# Determination of the pressure at which AlTl3 (P-6m2) attains a target volume per atom

To locate the pressure giving a volume per atom of 26.5 Å³ (within 0.1 Å³) for AlTl3 (P-6m2), a series of PBE calculations was run in GPAW. The grid of settings comprised 0, 0.5, 1 and 2 GPa only.

The search began at 0.5 GPa, where the value was 27.6 Å³. Because pressure lowers the volume per atom, and the result up to that point was too high, 1 GPa was chosen next. It gave 27.2 Å³. A straight line through the last two runs reached the target at about 1.87 GPa. The nearest available setting was 2 GPa, which gave 26.5 Å³. The result met the target of 26.5 Å³ within the tolerance, so no further runs were made.

The table below lists the complete set of runs, ordered as they were carried out.

```
pressure (GPa),volume per atom (Å³)
0.5,27.6
1,27.2
2,26.5
```